The task: find among 10 crystals of three elements one whose band gap is 2.05 eV, within 0.10 eV. I worked through the candidates one at a time with mBJ in VASP. All structures were first relaxed with r2SCAN, and the calculations start from those. The mean atomic mass is already known for all candidates, as listed here:

```
candidate         structure  mean atomic mass (u)
Sc2Si2O7              Fd-3m                 23.46
Al4PN3                   Pm                 22.62
AgNbO3     cubic perovskite                 49.75
InAsO4                 Cmmm                 42.29
Zn3BeTe4              P-43m                 89.44
Al2InSb3               Imm2                 89.01
ScAuS2                 R-3m                 76.51
GeSn2Te3              P-3m1                115.47
Cd4TeSe3               P3m1                101.77
AlBiO3                  R3c                 56.79
```

To pick the next candidate, I leaned on a pattern seen in earlier results for crystals of three elements: where the mean atomic mass is higher, the band gap is mostly smaller.

The search opens with Al2InSb3, whose band gap turns out to be 1.41 eV.

Since the value is too low, I chose ScAuS2, with a mean atomic mass of 76.51 u, which is lower. The result is 1.98 eV.

That value is what I was looking for, so the search ends with this crystal.